# Candidates among films with (100) faces for a wanted ionisation energy

I looked for an ionisation energy of 5.12 eV, within 0.20 eV, among 11 films with (100) faces. Each candidate was calculated in turn, using HSE06@PBE in GPAW. The structures were relaxed first, with PBE. These calculations used them as they were.

From earlier calculations, the candidates have the following band gaps.

| candidate | crystal structure | film | band gap (eV) |
|---|---|---|---|
| Zn2CdS3(100) | I-4m2 | 5.9 Å | 2.989 |
| SnO2(100) | rutile | 7.2 Å | 2.860 |
| GeSnO4(100) | Pmn2_1 | 4.6 Å | 1.490 |
| Si2Ge(100) | C2/m | 5.9 Å, H-capped | 2.167 |
| CO2(100) | P4_12_12 | 4.1 Å | 6.926 |
| Si4GeSn(100) | Imm2 | 8.1 Å, H-capped | 1.575 |
| CdSnO3(100) | C2/m | 11.6 Å | 2.137 |
| Al5As2P3(100) | Imm2 | 4.0 Å | 2.907 |
| Al2GaP2N(100) | I-4m2 | 3.7 Å | 2.281 |
| Pb5SeS4(100) | C2/m | 18.5 Å | 1.227 |
| ZrSiO4(100) | I-4m2 | 3.8 Å | 5.503 |

Earlier results help here. For films with (100) faces, those with a larger band gap mostly show a higher ionisation energy. So the band gap guides the search.

The first candidate was CdSnO3(100). Its ionisation energy came out at 8.23 eV. The result was above the target. So I went to a smaller band gap and chose Pb5SeS4(100) (1.227 eV). That gave 5.00 eV. This one fits, so I stopped here.